### Choice of a crystal among crystals that contain lanthanum by density

Of 12 crystals that contain lanthanum, one is sought whose density comes to 6.278 g/cm³, within 0.300 g/cm³. Each candidate is calculated in turn with PBEsol in VASP 6.6.1. For each candidate, the mean atomic mass is already available:

\begin{tabular}{lrr}
\hline
candidate & structure & mean atomic mass (u) \\
\hline
La2ScGaO6 & P2\_1/c & 49 \\
LaGa5Pt & P4/mmm & 98 \\
LaScIr4 & F-43m & 159 \\
La2Ru6Si3Ge & P-6m2 & 87 \\
La2ZrNiO6 & P4/mmm & 52 \\
La2O3 & P6/mmm & 65 \\
La2TiCuO6 & Fm-3m & 49 \\
LaSb & rock salt & 130 \\
LaAl6 & P4/nbm & 43 \\
LaYIn2O6 & P3m1 & 55 \\
LaIr3Si2 & P6/mmm & 129 \\
LaZnRu2 & P6\_3/mmc & 102 \\
\hline
\end{tabular}

Among crystals that contain lanthanum, a higher mean atomic mass has mostly gone with a higher density in earlier results, and the search uses this as a guide.

Starting with LaScIr4, the result is 14.981 g/cm³. The value is too high. With a lower mean atomic mass of 55 u, LaYIn2O6 is next and gives 6.866 g/cm³. Since the value lies above the target, La2ScGaO6 is chosen next for its lower mean atomic mass of 49 u. It yields 6.529 g/cm³. La2ScGaO6 meets the target with 6.529 g/cm³, after three runs.